This study seeks the strain along [0001] under uniaxial stress that brings the uniaxial stress of AlGaInN3 (P3m1) to -4.4 GPa, within 0.8 GPa, by means of MACE-MPA-0 calculations with MACE. The set of settings at which runs were possible comprises -2.4, -1.2, +1.2 and +2.4 % and no others.

We begin at +1.2 %, which gives 3.8 GPa. The value obtained so far is too high. Since more stretching needs more tensile stress, the next run used -1.2 %, which gave -4.0 GPa. The value thus meets the target of -4.4 GPa within the stated tolerance, and the search ends here after two runs.